# Finding the biaxial strain in the (001) plane at which TiNbRu2 (Pmma) reaches a given strain normal to the plane

The problem is to find the biaxial strain in the (001) plane at which the strain normal to the plane of TiNbRu2 (Pmma) reaches -2.222 %, within 0.200 %. Calculations with PET-OMAD-S in UPET 0.3.1 are used to answer it. The admissible settings for a run are -2, -1, +1 and +2 %. No other values can be treated.

A first calculation at +1 % gives a value of -1.104 %.

Because a crystal that is stretched in a plane usually gets thinner across it, a result that is too high tells us on which side of the current setting to look. The next run uses +2 % and yields -2.185 %.

This lies within the tolerance of the target, and the search ends here after two runs.